Selecting a crystal from films with (100) faces by its ionisation energy

The question is which of 13 films with (100) faces has an ionisation energy within 0.100 eV of 6.521 eV. Calculations with HSE06@PBE in GPAW 26.7.0 are made for one candidate after another. The geometries used here come from an earlier relaxation with r2SCAN. The candidates are listed below together with their band gap. Each value is taken from earlier calculations.

| candidate | crystal structure | film | band gap (eV) |
|---|---|---|---|
| BeCdSn2P4(100) | I-4 | 11.3 Å | 1.494 |
| AlInTl2Se4(100) | I-42m | 12.0 Å | 1.423 |
| GaB2N3(100) | Imm2 | 8.2 Å | 3.479 |
| RbKS3(100) | Cmc2_1 | 11.0 Å | 2.474 |
| GeO2(100) | Pbcn | 6.5 Å | 3.742 |
| BaZrS3(100) | Pnma | 10.6 Å | 2.131 |
| Si3Sn(100) | C2/m | 9.9 Å, H-capped | 1.559 |
| SiGe4(100) | C2/m | 5.7 Å, H-capped | 2.470 |
| ZnCd2SeS2(100) | I-4m2 | 8.1 Å | 2.394 |
| HfGeO4(100) | Cmmm | 9.7 Å | 2.434 |
| Cs2PdI6(100) | I4/mmm | 13.3 Å | 1.321 |
| BSbO4(100) | I-4 | 4.8 Å | 5.381 |
| GaAlN2(100) | Pca2_1 | 5.4 Å | 3.410 |

Among films with (100) faces, a larger band gap mostly goes with a higher ionisation energy, as earlier results show. The search uses this to choose the next candidate.

1. The first candidate, Si3Sn(100), gives 4.998 eV.
2. Since the result is too low, RbKS3(100) is chosen next for its larger band gap of 2.474 eV. It yields 5.287 eV.
3. A result that is too low calls for a larger band gap. The candidate GaB2N3(100) has 3.479 eV. It yields 6.720 eV.
4. A straight line through the last two results puts the target at a band gap of about 3.339 eV. Of the crystals left, GaAlN2(100) comes nearest (3.410 eV) and gives 6.488 eV.

The target was 6.521 eV, and this result lies within the tolerance. This crystal is therefore the one that was sought.